# Matching a required formation energy within a set of crystals that contain rhenium

The search covers 12 crystals that contain rhenium and stops at one whose formation energy is -2.426 eV/atom, within 0.100 eV/atom. Calculations use PBEsol in the unnamed plane-wave code, one candidate per run.

For each candidate, the mean nearest-neighbour distance is already known from earlier calculations:

| candidate | structure | mean nearest-neighbour distance (Å) |
|---|---|---|
| ZrTi3Re8 | P3m1 | 2.679 |
| ZrRe2 | P6_3/mmc | 2.736 |
| Re3W | P4/mmm | 2.686 |
| CaReF6 | R-3m | 2.026 |
| ReMoTe2S2 | Imm2 | 2.481 |
| Th2FeReB8 | Amm2 | 1.999 |
| AlRe2B2 | Cmmm | 2.114 |
| Sr2MgReS6 | I4/m | 2.484 |
| ReW | CsCl type | 2.701 |
| ReW3 | P4_2/mmc | 2.571 |
| Al2Re | P6_3/mmc | 2.525 |
| Ba2LiReO6 | Fm-3m | 2.102 |

The choice of candidate follows a trend from earlier results for crystals that contain rhenium: where the mean nearest-neighbour distance is larger, the formation energy is mostly higher as well.

For ReMoTe2S2, the first candidate, the result is -0.539 eV/atom. Too high. The next candidate, CaReF6, has a smaller mean nearest-neighbour distance of 2.026 Å and gives -2.638 eV/atom. From the last two results, a linear estimate puts the target at about 2.072 Å in mean nearest-neighbour distance. Among those left, Ba2LiReO6 is nearest at 2.102 Å, and its result is -2.462 eV/atom. This crystal is the one that was looked for, and the search ends after three runs.